A search was undertaken among 14 crystals of space group Pm for a minimum optical phonon frequency of 63.70 cm⁻¹, within 3.00 cm⁻¹. Candidates are treated individually, with PET-OMat-S in UPET.

The bulk modulus of each candidate is known from earlier calculations and is listed below.

| candidate | bulk modulus (GPa) |
|---|---|
| Ti2Co3PtSi2 | 158.6 |
| Ni2PdSi4Ge | 127.3 |
| Co2NiPdGe4 | 138.7 |
| W3MoSi7Ge | 205.9 |
| Ce2Br3Cl3 | 26.5 |
| Ti2CoCu | 140.9 |
| AlGa2AuP4 | 76.8 |
| ZrHf3Ti4Si8 | 145.7 |
| Ta3Ir4MoSi4 | 252.8 |
| Ti3TaSi3Ge | 153.9 |
| Ti2Mo2Si3Ge | 150.6 |
| Si3Ge3Sn2 | 57.7 |
| Co3PdSi4 | 175.2 |
| Co2Pd4SiGe2 | 151.1 |

Earlier results for crystals of space group Pm show that those with a higher bulk modulus mostly have a higher minimum optical phonon frequency, and this guides the choice of candidates.

1. The search started from Ti2Co3PtSi2, for which the calculated minimum optical phonon frequency is 70.51 cm⁻¹.
2. Because the result is too high, a candidate with a lower bulk modulus followed, namely ZrHf3Ti4Si8 with 145.7 GPa. The calculated value is 95.51 cm⁻¹.
3. Against expectation, the value for ZrHf3Ti4Si8 lies further from the target, so the bulk modulus cannot account for everything. The search is continued nonetheless. Since the value exceeds the target, the next candidate was chosen with a lower bulk modulus. This is AlGa2AuP4, at 76.8 GPa, and the result was 61.21 cm⁻¹.

This crystal meets the requirement, and the search is accordingly closed.